The biaxial strain in the (100) plane that gives Li2TaNbO6 (Amm2) a chosen mean nearest-neighbour distance

Task: find the biaxial strain in the (100) plane at which the mean nearest-neighbour distance of Li2TaNbO6 (Amm2) reaches 1.9192 Å, within 0.0005 Å. Calculations with PET-OMat-S in UPET answer this. Runs are possible only at -1.5, -0.75, 0, +0.75 and +1.5 %.

The first run, at 0 %, gives 1.9150 Å.

Because stretching a crystal usually moves its atoms apart, a value that is too low calls for a move toward +1.5 %. There the result is 1.9203 Å.

Between 0 % and +1.5 % the value crosses the target. A run at +0.75 %, which lies between, gives 1.9179 Å.

No setting hits the target. +0.75 % and +1.5 % are neighbours, and 1.9192 Å lies between their results, but neither result is within the tolerance. Closest is +1.5 %, with 1.9203 Å. A straight line between the two reaches 1.9192 Å at about +1.16 %.

Below, each run from the text above appears in sequence.

| strain (%) | mean nearest-neighbour distance (Å) |
|---|---|
| 0 | 1.9150 |
| 1.5 | 1.9203 |
| 0.75 | 1.9179 |